Goal of this search: a density of 3.861 g/cm³ for Zr2HfTiO8 (Pm), with a tolerance of 0.007 g/cm³. The setting varied is biaxial strain in the (001) plane. Calculations use PBEsol in VASP 6.6.1. The choice of settings is fixed. Calculations can be done at -3, -1.5, 0, +1.5 and +3 %, and at no other values.

At 0 %, the first run gives 3.763 g/cm³. Our value is too low. Because stretching a crystal usually lowers its density, the search moves toward −3 %. That run gives 3.856 g/cm³. The result matches 3.861 g/cm³ within the tolerance. We stop here.